**Finding the biaxial strain in its plane that gives BiSbSe3 (single layer) a wanted maximum zone-centre phonon frequency without LO shift**

For BiSbSe3 (single layer), we look for the biaxial strain in its plane that brings the maximum zone-centre phonon frequency without LO shift to 174.00 cm⁻¹, within 1.00 cm⁻¹. Each setting is calculated with PBEsol, using VASP 6.6.1. Possible runs are restricted to the settings 0, +1.2, +2.4 and +4.8 %.

A first calculation at 0 % gives 200.72 cm⁻¹. First run: extreme setting, value too high. Only the settings on one side remain, so +2.4 % comes next. Result: 187.26 cm⁻¹. From the last two results, a straight line meets the target at roughly +4.8 %. The run at +4.8 %, the closest available, gives 173.45 cm⁻¹. This is within the tolerance, so the search stops here.